### Search over biaxial strain in the (001) plane for a target density in Ga2CdSe4 (I-4)

Using r2SCAN in GPAW, the biaxial strain in the (001) plane is varied until the density of Ga2CdSe4 (I-4) lies within 0.01 g/cm³ of 5.16 g/cm³. The available settings were limited to -3, -2, -1 and 0 %.

Starting at -1 %, the calculation gives 5.21 g/cm³.

So far the result is too high, and because stretching a crystal usually lowers its density, the search moves to 0 %. There the calculation gives 5.16 g/cm³.

This is within the tolerance, and the search ends after two runs.